### Crystals of space group P4/mmm that contain chlorine with a chosen density

Search among 10 crystals of space group P4/mmm that contain chlorine for a density of 4.074 g/cm³, within 0.100 g/cm³. Each density is calculated separately, with PBE in VASP. Candidates and their known mean atomic mass:

```json
[
  {"candidate": "Si5Cl", "mean atomic mass (u)": 29.3},
  {"candidate": "Na2Cl3", "mean atomic mass (u)": 30.5},
  {"candidate": "Nd3BeCl", "mean atomic mass (u)": 95.4},
  {"candidate": "CaAlBrCl3", "mean atomic mass (u)": 42.2},
  {"candidate": "HfCl4F", "mean atomic mass (u)": 56.5},
  {"candidate": "AgPbCl4", "mean atomic mass (u)": 76.1},
  {"candidate": "RbHfCl5", "mean atomic mass (u)": 63.0},
  {"candidate": "Li2ICl", "mean atomic mass (u)": 44.1},
  {"candidate": "Ba2BCl", "mean atomic mass (u)": 80.2},
  {"candidate": "ZnInCl4", "mean atomic mass (u)": 53.7}
]
```

For crystals of space group P4/mmm that contain chlorine, a higher mean atomic mass mostly goes with a higher density. We use this to pick the next candidate. The search begins with CaAlBrCl3, whose density is 1.820 g/cm³. Too low. Next comes a crystal with a higher mean atomic mass, Ba2BCl (80.2 u). Result: 4.121 g/cm³. That is close enough to 4.074 g/cm³. This crystal is the answer.